## Finding the biaxial strain in the (0001) plane that gives In2O3 (R-3c) the wanted minimum direct gap

I looked for the biaxial strain in the (0001) plane that brings the minimum direct gap of In2O3 (R-3c) to 3.26 eV, within 0.02 eV, using PBE0@PBE in GPAW 26.7.0. Structural relaxation was done separately, with PBEsol, before any of these values were calculated. We can only run at -1.5, 0, +1.5 and +3 %, which means the closest match among those is the best we can report.

First run: 0 %, giving 3.37 eV.

Too high. With only one point it isn't clear which way to move, so I tried +1.5 % next and got 3.26 eV.

Good enough, as it's inside the tolerance, and the search ends there.